Target: an electron affinity of 3.29 eV, within 0.07 eV, among 16 films that contain aluminium. Each candidate is calculated with PBEsol in GPAW with local orbitals, one after the other. Values of the band gap, known from earlier calculations, are available for every candidate:

```
candidate          crystal structure                    film  band gap (eV)
AlGa3Sb4(11-20)                 P3m1                   6.5 Å          0.478
GaAlAs2(11-20)                  P3m1                   6.0 Å          0.836
ScAlN2(010)                     Pmmn                   6.5 Å          1.109
InAlSb2(11-20)                  P3m1                   8.9 Å          1.040
AlIn2SbAs2(11-20)               P3m1                   4.3 Å          1.538
ScAl2B3N6(11-20)                   –  8 Å, Sc at the surface          2.046
AlInP2(010)                   Pmc2_1                  13.8 Å          1.394
Al2B3SbN6(11-20)                   –  8 Å, Sb at the surface          2.460
AlGaBSb3(11-20)                 P3m1                   8.3 Å          0.496
AlInSbAs(11-20)                 P3m1                   6.5 Å          0.699
Al2B3AsN6(11-20)                   –  8 Å, As at the surface          2.490
ScAlO3(11-20)                    R3c                   7.6 Å          3.653
AlBSbAs(11-20)                   R3m                   7.7 Å          0.602
AlInCu2O4(010)                  C2/m                   6.1 Å          0.473
AlCuO2(11-20)               P6_3/mmc                   5.7 Å          1.591
AlGa2SbAs2(010)                 Imm2                   4.1 Å          1.130
```

The choice of candidate follows a trend from earlier results for films that contain aluminium: where the band gap is larger, the electron affinity is mostly smaller.

First calculated is ScAlO3(11-20). Its electron affinity comes out as 3.03 eV. To raise the result, the search moves to a smaller band gap, choosing Al2B3AsN6(11-20) (2.490 eV). Its result is 3.27 eV. The value meets the target 3.29 eV within the tolerance, so this crystal is the result of the search.